The goal is a band gap of 0.62 eV for GeTe (R3m), within 0.01 eV. We vary the biaxial strain in the (0001) plane and calculate each setting with PW91 in GPAW. We can run the calculations only at -2, -1, 0, +1 and +2 %.

Starting at 0 %, we obtain 0.58 eV. The result falls short, and a single run does not tell us which way to move. A run at +1 % gives 0.63 eV. That is close enough to the target of 0.62 eV, and the search ends.